Using AK13 in VASP 6.6.1, we search for the share of P replaced by As that brings the maximum gap near the Fermi level of Mg2PN3 (Cmc2_1) to 5.397 eV, accepting any result within 0.030 eV. The crystal structures were relaxed beforehand with HSE06, a different method from the one used for these values. The calculations can be done at 0, 8.33, 12.5 and 25 % and at no other settings.

Our first calculation was done at 25 %. It gives 4.789 eV. The first run already used the setting at the end of the range, and its value came out too low. Only settings on one side remain, so the next run used 8.33 %, which gave 5.001 eV.

We are closer but not there yet, so we continued in the same direction to 0 %. It gives 5.392 eV. The value is within the tolerance, and we stopped the search at this point, after three runs in total.